### Selection among crystals that contain titanium by shear modulus

Among 17 crystals that contain titanium, one with a shear modulus of 104.7 GPa, within 4.0 GPa, was searched for by calculating candidates one by one with PET-OMat-S in UPET.

Below, the candidates are listed together with their formation energy, taken from earlier calculations.

| candidate | structure | formation energy (eV/atom) |
|---|---|---|
| LiTiFePt | F-43m | -0.3846 |
| ZrTiIrMo | F-43m | -0.5415 |
| Zr2Hf3TiN6 | P2/m | -1.7945 |
| TiMn2Ga5 | I4/mmm | -0.2476 |
| Ti3NiSi8 | Cmmm | -0.2632 |
| Ti3Rh2Mo | P4/mmm | -0.6009 |
| Ti3Al6Ni2W | P2/m | -0.3899 |
| TiTaRu2 | Heusler | -0.5385 |
| Ti4CrFe2Ni | R3m | -0.2956 |
| Zr2HfTiSi4Ge4 | C2 | -0.4843 |
| Hf3Ti2CrN6 | Pm | -1.5480 |
| TiV3Co4Si4 | Pm | -0.6495 |
| TiVMnCu | P4mm | -0.1219 |
| Ti2VSiC4 | P3m1 | -0.0800 |
| Zr2HfTi2N5 | Immm | -1.7652 |
| Ti4BS2N | P-3m1 | -1.3447 |
| Ti3Ga2Cu3B | Amm2 | -0.1625 |

The choice of the next candidate was based on earlier results for crystals that contain titanium, in which a higher formation energy mostly accompanies a lower shear modulus. With LiTiFePt as the first candidate, the shear modulus is 40.7 GPa. Being too low, the value calls for a lower formation energy. For Hf3Ti2CrN6, with -1.5480 eV/atom, the result is 134.6 GPa. Following the linear estimate of about -1.1775 eV/atom for the formation energy, the next candidate was Ti4BS2N (-1.3447 eV/atom), which yields 112.2 GPa. With the value above the target, we turned to TiV3Co4Si4, whose formation energy is higher at -0.6495 eV/atom, giving 102.0 GPa. The search among crystals stopped here, with the sought crystal identified after four runs.